## A wanted effective electron mass among crystals of space group Cm

Target: an effective electron mass of 0.482 mₑ, within 0.020 mₑ. Candidates: 15 crystals of space group Cm. I calculate them one by one with r2SCAN, in the unnamed plane-wave code. Earlier calculations give the band gap of each candidate:

| candidate | band gap (eV) |
|---|---|
| AlIn4Sb5 | 0.4 |
| Mg2Zn4Te3S3 | 1.2 |
| Zn3Ga3SbAs2S3 | 1.1 |
| TaNbAl2O8 | 3.5 |
| AlIn5As2P4 | 1.1 |
| CaMg3Se4 | 3.2 |
| HfTiPb2N4 | 2.3 |
| AlGaIn2Se6 | 1.0 |
| Ga5As4P | 1.2 |
| Ga6Sb4AsP | 0.4 |
| Al4SbAs3 | 1.5 |
| Al5Ga3As4P4 | 0.7 |
| MgZn4S2O3 | 1.4 |
| Sn4Se5S3 | 0.7 |
| Ga3InSbAs3 | 0.3 |

I rely on a trend seen in earlier results for crystals of space group Cm: a larger band gap usually means a larger effective electron mass. Zn3Ga3SbAs2S3 comes first. It gives 0.145 mₑ. Too low a result was obtained, and the next candidate, Al4SbAs3, was picked for its larger band gap of 1.5 eV. Its result is 0.233 mₑ. A straight line through the last two results puts the target at a band gap of about 2.6 eV. Of those left, HfTiPb2N4 comes nearest, at 2.3 eV. It gives 0.469 mₑ. That matches 0.482 mₑ, so the search ends here.